## Screening of crystals that contain arsenic with respect to elastic constant C11

Among 10 crystals that contain arsenic, the one with an elastic constant C11 of 394.91 GPa, within 3.00 GPa, was sought. The elastic constant C11 was calculated for one candidate at a time at the GFN1-xTB level with tblite. The following table lists the candidates together with their volume per atom, taken from earlier calculations.

| candidate | volume per atom (Å³) |
|---|---|
| In4AsP3 (P3m1) | 27.0 |
| Ga5InAs6 (R3) | 24.2 |
| In4AsP3 (R-3m) | 19.8 |
| AlGa4As4N (I-4m2) | 20.9 |
| BAs (P-6m2) | 17.3 |
| AlGa4As3P2 (I-4m2) | 22.9 |
| Al7AsP6 (R3m) | 21.5 |
| Ga2In3As4P (R3m) | 25.4 |
| In5AsP4 (I-4) | 26.9 |
| In3AsP2 (P-4m2) | 27.0 |

The choice of the next candidate was based on earlier results for crystals that contain arsenic, according to which a larger volume per atom is mostly accompanied by a lower elastic constant C11.

The first candidate was Al7AsP6, for which an elastic constant C11 of 125.13 GPa was obtained.

The value being below the target, the next candidate was BAs, which has a smaller volume per atom (17.3 Å³). It gave 396.07 GPa.

With this value, the crystal sought was found, and no further candidates were examined.